## Searching crystals of space group P3m1 for the desired elastic constant C33

Among 8 crystals of space group P3m1, the one with an elastic constant C33 of 669 GPa, within 20 GPa, was sought by calculating one candidate after another with PET-OMat-S in UPET 0.3.1.

Earlier calculations give the mean nearest-neighbour distance of every candidate, and these values are collected in the following table.

```
candidate    mean nearest-neighbour distance (Å)
Al2GaSb3                                   2.694
Hf2GeSn                                    2.859
MnFe3Co10                                  2.459
ZrNb3Mo2C3                                 2.178
Al4Ga2SbAs5                                2.505
NbCrW2N4                                   2.149
HfCrCN                                     2.120
MgPb2Se2S                                  2.890
```

Among crystals of space group P3m1, a larger mean nearest-neighbour distance has mostly gone along with a lower elastic constant C33 in earlier results, which served as a guide in this search.

For Hf2GeSn, the first candidate, the calculated elastic constant C33 is 116 GPa. As the result falls short of the target, NbCrW2N4, with a smaller mean nearest-neighbour distance of 2.149 Å, is calculated next and gives 666 GPa. This is the crystal that was sought, and the search ends here.